Dependence of the mean nearest-neighbour distance of MgF2 (rutile) on the biaxial strain in the (001) plane

For MgF2 (rutile), the biaxial strain in the (001) plane is varied until the calculated mean nearest-neighbour distance equals 1.993 Å within 0.002 Å. All runs use CHGNet 0.3.0 in the chgnet package. Calculations are available only at the settings -1.6, -0.8, 0, +0.8 and +1.6 %.

The initial run is made at 0 % and gives 2.011 Å.

It is established that stretching a crystal usually moves its atoms apart. Since the value so far is too high, the search moved to −0.8 %, where the calculation gave 1.994 Å.

At −0.8 %, the value of 1.994 Å lies within the tolerance, so −0.8 % is the answer. In total, two runs were needed.